## A crystal with a given change in volume per atom among point defects in crystals that contain arsenic

We look among 11 point defects in crystals that contain arsenic for a change in volume per atom of 2.154 % within 0.100 %, calculating one candidate after another with PBEsol in GPAW.

Known distances to the site's neighbours of the candidates, from earlier calculations:

```
candidate,crystal structure,defect,mean distance to neighbours (Å)
Al2GaIn3As6,P3m1,"Mg-doped, cell of 36 atoms",2.5587
Ga2InAs3,Imm2,"Si-doped, cell of 30 atoms",2.4444
Na3AsSe3,R3c,"Sn-doped, cell of 28 atoms",2.6155
Al5GaAs6,Pmm2,"S-doped, cell of 24 atoms",2.4529
Al4AsP3,Pm,12.5% Zn,2.3718
GaInAs2,R3m,"14.3% Zn, −1% biaxial strain in the (0001) plane",2.4210
Ru4AsP,P4mm,"Sn-doped, cell of 24 atoms",2.6877
AlGaIn2As4,R3m,"Pb-doped, cell of 32 atoms",2.7395
Al3SbAsP,P3m1,"Sn-doped, cell of 24 atoms",2.5934
AlBAsN,Cm,"25% Sn, −1.5% biaxial strain in the (10-10) plane",2.1815
B3SbAs2,P3m1,"Si-doped, cell of 24 atoms",2.0579
```

Earlier results for point defects in crystals that contain arsenic show that those with a larger distance to the site's neighbours mostly have a larger change in volume per atom. This guides the choice.

First: Al4AsP3 with 12.5% Zn, giving −0.612 %.

Too low. Next is Sn-doped Ru4AsP, whose distance to the site's neighbours is larger (2.6877 Å). Result: 1.740 %.

The result is too low. Pb-doped AlGaIn2As4, with the larger distance to the site's neighbours of 2.7395 Å, follows and gives 2.628 %.

The search closes without a find. Between 2.6877 Å and 2.7395 Å, where the results and the guiding rule put the distance to the site's neighbours of the wanted crystal, there is no untried candidate. Of all results, the one for Sn-doped Ru4AsP came closest, at 1.740 %.